Searching crystals of space group Pm that contain nitrogen for a wanted band gap

The task here is to pick out, from 13 crystals of space group Pm that contain nitrogen, one with a band gap of 3.9 eV to within 0.1 eV. The band gap is calculated one crystal after another, using LDA in GPAW. All structures come from an earlier relaxation with PBE. Known mean atomic mass for all candidates:

| candidate | mean atomic mass (u) |
|---|---|
| AlGaInBN4 | 34.8 |
| Al3In2B3N8 | 28.4 |
| Ta3Nb3C2N4 | 75.1 |
| AlB5Sb3N3 | 40.7 |
| AlGa3In2N6 | 45.8 |
| MgPd3N3F3 | 44.3 |
| Si5GeN8 | 23.2 |
| ZrSiGeN4 | 35.4 |
| Hf2GeN4 | 69.4 |
| MgPd2PtN3F3 | 53.1 |
| Al3In2As3N8 | 40.5 |
| ZrSi5N8 | 24.6 |
| AlGa5As5N | 63.7 |

Guide for the choice: in earlier results for crystals of space group Pm that contain nitrogen, those with a higher mean atomic mass mostly have a smaller band gap. I started with AlGaInBN4, which gives a band gap of 1.5 eV. Too low. Going to a lower mean atomic mass, I picked Si5GeN8 (23.2 u), which gives 3.9 eV. So this crystal is the one, and no further candidates need checking.